ZnS (P6_3mc): minimum direct gap against thickness of a film with (11-20) faces

Which thickness of a film with (11-20) faces gives ZnS (P6_3mc) a minimum direct gap of 2.65 eV, to within 0.02 eV? Calculations with PBEsol in VASP 6.6.1 are used to find out. Consider only 3.8, 5.7, 7.6 and 9.5 Å, since runs at any other setting are not possible here.

Start with 9.5 Å. The result is 2.56 eV.

The first value is too low, and it was obtained at an end of the range. Only one direction is left. Setting 7.6 Å gives 2.66 eV. Since this agrees with the target 2.65 eV within the tolerance, the search stops here.